For ZnS (zinc blende), the biaxial strain in the (001) plane is changed until the band gap is 2.11 eV, within 0.01 eV. All runs are done with PBE in FLEUR MaX-R8.1. The crystal structures were relaxed beforehand with another method, PBEsol. Only the values 0, +0.8, +1.6 and +2.4 % can be sampled in the calculations.

A first run at 0 % yields 2.24 eV. Run one used the outermost setting, and the value came out too high. The remaining settings are all on one side. The search moved to +1.6 %. This run gave 2.11 eV. This is within the tolerance of the target. The search ends here.